**A search of crystals that contain oxygen for a prescribed elastic constant C44**

The question considered here is which of 12 crystals that contain oxygen has an elastic constant C44 of 133.64 GPa, within 3.00 GPa. The elastic constant C44 is calculated for one candidate at a time with PBEsol in VASP.

Earlier calculations provide the formation energy for every candidate. These values are given in the following table.

| candidate | formation energy (eV/atom) |
|---|---|
| Ca2TiSiO6 (P4/mmm) | -3.091 |
| LaLuAl2O6 (Fm-3m) | -3.319 |
| AlGaO3 (R3c) | -2.549 |
| Ba2InSbO6 (P4/mmm) | -2.218 |
| RbHf2GaO6 (P4/mmm) | -2.726 |
| SrZrAl2O6 (P4/mmm) | -3.070 |
| Mg6WTeO12 (R-3) | -2.429 |
| IrO2 (rutile) | -0.892 |
| BaNaTa2O6 (P4/mmm) | -2.891 |
| GeSnO4 (P-42_1m) | -1.746 |
| BeO (P4_2/mnm) | -2.826 |
| NaLiTa2O6 (R32) | -2.733 |

The selection is guided by a trend found earlier for crystals that contain oxygen: those with a higher formation energy tend to have a lower elastic constant C44. Starting with LaLuAl2O6, one obtains an elastic constant C44 of 154.82 GPa. A higher formation energy is called for, as the last value was too high. For BaNaTa2O6, with a formation energy of -2.891 eV/atom, the calculation gives 82.94 GPa. The last two results, joined by a straight line, suggest a formation energy of about -3.193 eV/atom. Among the candidates not yet calculated, Ca2TiSiO6 (-3.091 eV/atom) is closest. It gives 135.33 GPa. For Ca2TiSiO6 the result, 135.33 GPa, is within the required tolerance. The search is complete after three runs.